The goal is to find, among 9 crystals of the CsCl type, one with a maximum instantaneous d-shell moment of 1.682 μB ± 0.060 μB. Each candidate is calculated with PBEsol+DMFT in w2dynamics 1.1.5 on the bands of Quantum ESPRESSO 7.5. The crystal structures were relaxed beforehand with r2SCAN. DMFT describes the paramagnet at 600 K. Earlier calculations give the following values of maximum lasting d-shell moment for the candidates.

| candidate | max. lasting moment of a d shell (μB) |
|---|---|
| MnCo | 3.25 |
| CoMo | 1.02 |
| NiAu | 0.39 |
| FeSi | 0.12 |
| VPt | 1.70 |
| GaRu | 0.16 |
| AuPd | 0.04 |
| VCu | 1.22 |
| RuSi | 0.00 |

Earlier results for crystals of the CsCl type show that those with a larger maximum lasting d-shell moment mostly have a larger maximum instantaneous d-shell moment. This guides the choice of the next candidate.

The first candidate is VCu, with a maximum instantaneous d-shell moment of 2.330 μB. The result is above the target. We move to a smaller maximum lasting d-shell moment and try NiAu (0.39 μB), which gives 1.010 μB. Joining the last two results by a straight line gives a maximum lasting d-shell moment of about 0.81 μB. CoMo, with 1.02 μB, is nearest among those left and yields 1.830 μB. The search was aimed at 1.682 μB and is now closed without a result. Going by the results and the rule used to pick candidates, the maximum lasting d-shell moment should lie between 0.39 μB and 1.02 μB. No untried candidate sits in that interval. The best approach came from CoMo, with 1.830 μB.